The target is a minimum direct gap of 5.036 eV for ZrHfO4 (Pc), within 0.004 eV. The setting to vary is the biaxial strain in the (001) plane. Each run uses MN15-L in VASP 6.6.1. A separate relaxation with r2SCAN gave the crystal structures. We can run the calculation at -1, -0.5, 0, +0.5 and +1 %, and at no other setting.

We start at +1 %. The result is 4.941 eV. An extreme setting was tried first. The value there is too low. Only one direction is left open. Setting +0.5 % is run next. It yields 4.980 eV. Draw a straight line through the last two points. It meets the target near −0.22 %. At 0 %, the closest setting, we get 5.011 eV. From the last two runs, a straight line gives about −0.40 %. We take −0.5 %, the nearest setting. It returns 5.035 eV. The result is close enough to 5.036 eV. No further run is needed.